# Screening crystals of two elements by maximum zone-centre phonon frequency without LO shift

Which of 8 crystals of two elements has a maximum zone-centre phonon frequency without LO shift of 825.56 cm⁻¹, within 20.00 cm⁻¹? I calculate the maximum zone-centre phonon frequency without LO shift with AM05 in SIESTA, one candidate at a time.

From earlier calculations, I already have the volume per atom for every candidate:

```
candidate           volume per atom (Å³)
ZnPt3 (Cu3Au type)                14.456
Ta2C (CdI2 type)                  13.534
HfB2 (P6/mmm)                      9.746
YP (rock salt)                    22.031
NaAg2 (P6/mmm)                    19.112
InN (zinc blende)                 15.900
RuSi2 (fluorite)                  14.884
LaAg5 (P6/mmm)                    20.760
```

My choice was guided by earlier results for crystals of two elements. In these, a larger volume per atom mostly comes with a lower maximum zone-centre phonon frequency without LO shift.

Starting with Ta2C, I obtain a maximum zone-centre phonon frequency without LO shift of 672.63 cm⁻¹. The last result falls short, so I turn to HfB2, whose volume per atom of 9.746 Å³ is smaller. This gives 838.12 cm⁻¹. This is the crystal I was looking for.